### Computational search for a given net spin moment per atom in films that contain iron

Among 13 films that contain iron, one with a net spin moment per atom of 2.42 μB, within 0.09 μB, is sought. The net spin moment per atom is calculated for one candidate at a time at the LDA level with CP2K. Prior to these calculations, all structures were relaxed with PBEsol. Below, the candidates are given with the density of states near the Fermi level known from earlier calculations.

| candidate | crystal structure | film | DOS within 0.2 eV of the Fermi level (states/eV per atom) |
|---|---|---|---|
| Zn2FeO3(110) | – | 9 Å, Fe at the surface | 0.427 |
| NaFe2Sb2(100) | I4/mmm | 3.5 Å | 0.556 |
| FeB4(001) | Pnnm | 9.0 Å | 0.267 |
| Fe3Ge(111) | Cu3Au type | 8.3 Å | 0.716 |
| Fe5Si2Ge3(10-10) | – | 7 Å, Si at the surface | 0.726 |
| AlFe2Co(110) | – | 8 Å, Al at the surface | 0.946 |
| MnFeCoNi(110) | Pmm2 | 4.0 Å | 1.011 |
| FeNi3B2(110) | Fmm2 | 3.6 Å | 0.860 |
| Fe3Ni(111) | Cu3Au type | 4.0 Å | 1.105 |
| Fe2Co(001) | Fmmm | 5.9 Å | 0.970 |
| MnFe2Co(110) | P4mm | 3.9 Å | 1.084 |
| MnFe(110) | CsCl type | 3.9 Å | 1.717 |
| FeCo(010) | Cmmm | 6.0 Å | 0.907 |

Earlier results for films that contain iron show that a higher density of states near the Fermi level mostly goes with a larger net spin moment per atom, and this trend is used to guide the choice of candidates.

The search begins with Zn2FeO3(110), for which a net spin moment per atom of 0.67 μB is calculated. Since this result is too low, a crystal with a higher density of states near the Fermi level is selected next: MnFe2Co(110), with 1.084 states/eV per atom, which gives 2.73 μB. The target is estimated at a density of states near the Fermi level of about 0.985 states/eV per atom by a straight line through the last two points, and Fe2Co(001), with 0.970 states/eV per atom, is the closest remaining choice. It gives 2.44 μB. The target of 2.42 μB is thus met by this crystal, and no further candidates were examined.